Consider AlN (rock salt). Calculations with r2SCAN in VASP are used to find the strain along [001] under uniaxial stress at which its uniaxial stress equals 5.3 GPa, to within 0.6 GPa. Runs are available only at -1.5, -0.75, +0.75 and +1.5 %, and no intermediate settings may be used.

Starting at -0.75 %, we find -3.0 GPa. So far the value is too low. Since more stretching needs more tensile stress, the next setting should lie on the side that corrects this, and we therefore try +1.5 %, which gives 5.2 GPa. That is close enough to 5.3 GPa to meet the tolerance, and the search is therefore finished.